### A search over the pressure for a target mean nearest-neighbour distance of TaC (rock salt)

The question is this. At which pressure does the mean nearest-neighbour distance of TaC (rock salt) reach 2.220 Å, within 0.001 Å? Calculations with PBEsol in Quantum ESPRESSO will answer it. Only the settings 0, 2.5, 5 and 7.5 GPa can be computed. Values between them are not available.

The first run, at 2.5 GPa, gives 2.214 Å.

The current value is too low. We recall that pressure usually brings the atoms closer together. This points to 0 GPa as the next setting, and the calculation gives 2.220 Å.

The result is close enough to 2.220 Å. The search is complete after two runs.